The task is to find the biaxial strain in the (001) plane that brings the in-plane stress of Sb6Te4Se3S2 (Cm) to 0.60 GPa, within 0.10 GPa. Each run is a PET-OMat-S+D3(BJ) calculation in UPET 0.3.1. Only the settings -2, -1, +1 and +2 % are open to us.

At +2 %, the first run yields 1.12 GPa.

So far the value is too high. We know that more stretching needs more tensile stress. The search therefore moves to -1 %. The result is -0.63 GPa.

The last two runs define a straight line. That line hits the target at roughly +1.1 %. The run at +1 %, the nearest setting, gives 0.58 GPa.

This meets the target within the tolerance. The search took three runs.